At what biaxial strain in the (100) plane does the volume per atom of Ga2In2As3N (Pm) reach 21.83 Å³, within 0.03 Å³? Calculations with PET-MAD-S 1.6 in UPET were used to find out. Calculations are available only at the following settings: -0.5, 0, +0.5 and +1 %.

The first run, at 0 %, gives 21.98 Å³.

The value so far is too high. Since stretching a crystal usually gives it more volume, the next setting to try is −0.5 %, which gives 21.83 Å³.

The search is finished: the result lies within the tolerance, reached in two runs.